For LaS (rock salt), the task is to find the biaxial strain in the (001) plane at which the product of resistivity and mean free path equals 11.574 ×10⁻¹⁶ Ω m² to within 0.030 ×10⁻¹⁶ Ω m². The runs below are PBEsol calculations done in the unnamed code. Keep in mind that the settings are fixed in advance. Only 0, +1, +2 and +3 % can be used.

The first run, at +1 %, gives 11.074 ×10⁻¹⁶ Ω m².

We are below the target, but one run cannot tell us the direction. A second run at +3 % gives 11.581 ×10⁻¹⁶ Ω m². Since this is close enough to 11.574 ×10⁻¹⁶ Ω m², the search is complete.